The question is at which share of Mo replaced by Ta the lattice parameter a of WMo3N4 (P-6m2) reaches 5.72 Å, within 0.01 Å. I approached it with r2SCAN calculations in the unnamed plane-wave code. Calculations can only be run at the following settings: 0, 33.3, 66.7 and 100 %.

At 100 %, the calculation gives 5.84 Å. Since the starting point was an extreme setting and the result was too high, the search can only move in one direction. The next candidate is 66.7 %, and it yields 5.80 Å.

Drawing a straight line through the two most recent points puts the target near 0 %, so the next run is at 0 %, the closest setting available, and it yields 5.72 Å. The result is within the tolerance, which ends the search after three runs.